Finding the pressure at which RuC3Br2O3 (C2/m) reaches a target minimum direct gap

At which pressure does the minimum direct gap of RuC3Br2O3 (C2/m) reach 4.59 eV, within 0.04 eV? Calculations with evGW0@r2SCAN in VASP 6.6.1 answer this. The crystal structures had been relaxed with HSE06+D3 before these calculations. Runs can only be done at 0, 2, 4 and 8 GPa. Nothing in between is available.

We start at 4 GPa and obtain 4.80 eV. Too high so far, and one run alone gives no direction. At 2 GPa, the second run yields 4.96 eV.

A straight line through the last two runs reaches the target at about 6.6 GPa. The nearest available setting is 8 GPa, which gives 4.58 eV. This meets the tolerance, which ends the search after three runs.